Among 10 crystals that contain tantalum, one with a Debye temperature of 350.8 K ± 10.0 K is to be found. PET-OMat-S calculations in UPET are made for one candidate at a time.

Known values of mean atomic mass for all candidates are given in the following table.

| candidate | mean atomic mass (u) |
|---|---|
| LiTaO3 (R3c) | 47 |
| ZrTa3Si4 (Pmmm) | 93 |
| TiTaCN (Pmm2) | 64 |
| Ta2Nb3N5 (C2/m) | 71 |
| Ta2CrMoN4 (P3m1) | 71 |
| HfTaRu4Si4 (P4/mmm) | 88 |
| TaVO4 (P-42_1m) | 49 |
| TaGaCd2As4 (Pmm2) | 97 |
| SrCaTaAlO6 (F-43m) | 43 |
| TaNbRu2 (P2/m) | 119 |

For crystals that contain tantalum, earlier results indicate that the Debye temperature is mostly lower when the mean atomic mass is higher. This trend was applied when selecting candidates.

TiTaCN is calculated first, and its Debye temperature comes out as 554.5 K.

Since the value is too high, a higher mean atomic mass is looked for. TaGaCd2As4 (97 u) is chosen and gives 170.5 K.

Following a straight line through the last two results, a mean atomic mass of about 82 u should fit. HfTaRu4Si4, with 88 u, is the nearest remaining and gives 352.6 K.

Since the result lies within the tolerance of the target, the search among the crystals is ended here, after three runs.